The task is to identify which of 9 crystals that contain ruthenium reaches a density of states near the Fermi level of 0.645 states/eV per atom within 0.040 states/eV per atom. Calculations with LDA in SIESTA treat one candidate at a time. Structural relaxation preceded these calculations and was performed with PBE.

The candidates and their known mean atomic mass are listed in the table below.

```
candidate           mean atomic mass (u)
Ba2Ru2N3F3 (Fmm2)                     58
NiIrRu2 (P3m1)                       113
IrRu (P4/mmm)                        147
Fe2Ni3Pd2Ru (Pmm2)                    75
NbRuO4 (Cmmm)                         43
TiAlNiRu (P4mm)                       59
Sr2HfRuO6 (C2/m)                      55
Al5Co3Ru2 (P-6m2)                     51
NiCuRu (P3m1)                         74
```

Earlier results for crystals that contain ruthenium show that those with a higher mean atomic mass mostly have a higher density of states near the Fermi level. This guides the choice of candidates.

1. For NiIrRu2, the first candidate, the calculation gives 1.049 states/eV per atom.
2. The result lies above the target. The search therefore moves to Fe2Ni3Pd2Ru, whose mean atomic mass is lower at 75 u, and obtains 1.228 states/eV per atom.
3. The value for Fe2Ni3Pd2Ru departs from the expected trend and moves away from the target. This shows that the mean atomic mass is not the sole influence. The search continues. To bring the value down, the next candidate is Al5Co3Ru2, with a lower mean atomic mass of 51 u. Its result is 0.889 states/eV per atom.
4. Because the result is too high, NbRuO4 is calculated next. Its mean atomic mass of 43 u is lower, and it yields 0.666 states/eV per atom.

With this result the search for a crystal matching 0.645 states/eV per atom is complete.